# Finding the pressure that gives HfNb3O8 (Immm) its wanted lattice parameter c

Which pressure gives HfNb3O8 (Immm) a lattice parameter c of 6.915 Å, within 0.005 Å, is the question here, and calculations with r2SCAN in VASP settle it. We restrict the runs to 0, 3, 6 and 12 GPa, and no intermediate settings are computed.

Starting at 0 GPa, we find 6.965 Å. The value so far is too high. Since pressure usually shortens the lattice parameters, the search moves to 6 GPa, which gives 6.912 Å. The value now falls within the tolerance, which ends the search after two runs. Interpolating between the runs, we expect exactly 6.915 Å at about 5.66 GPa.